We search for the biaxial strain in the (0001) plane that gives LiGaSeS (P3m1) a strain normal to the plane of -0.41 % within 0.09 %. The strain normal to the plane is calculated with PBE+D3(BJ) in the unnamed code. Only the settings -2, -1, +1 and +2 % are available for calculation.

Run 1 is at -2 % and gives 0.84 %. The search has so far given a value that is too high. We used the fact that a crystal that is stretched in a plane usually gets thinner across it to choose the next setting. That setting is +1 %. The result is -0.46 %. This is within the tolerance. The search is complete.